The density of PbSe (rock salt) is to be brought to 8.399 g/cm³, within 0.100 g/cm³, by adjusting the share of Pb replaced by Ge. All runs use PET-OMAD-S in UPET 0.3.1. Results can be obtained at 0, 25, 50, 75 and 100 %. Intermediate or additional settings are not available.

The search begins at 100 %, which gives 5.856 g/cm³.

An extreme setting was used for the first run, and the resulting value fell short of the target. The remaining settings all lie on one side of it. Of these, 50 % came next and gave 7.170 g/cm³.

The straight line through the previous two results meets the target at about 3 %. Taking the nearest available setting, 0 %, the value obtained is 8.356 g/cm³.

This meets the target within the tolerance. The search concludes after three runs.